The question here is at which shear strain between [100] and [010] the minimum direct gap of Si7Ge (Pmm2) reaches 1.222 eV, within 0.007 eV. We answer it with HSE06 calculations in VASP 6.6.1. Structural relaxation was done beforehand with PBEsol. Only the settings 0, +1.5, +3 and +4.5 % can be computed, and the search is restricted to these values.

A first run at 0 % yields 1.256 eV.

Because the first run already sat at the end of the range and came out too high, every remaining setting lies on one side of it. We therefore continued with +1.5 % and obtained 1.225 eV.

Since this is within the tolerance, we stop here.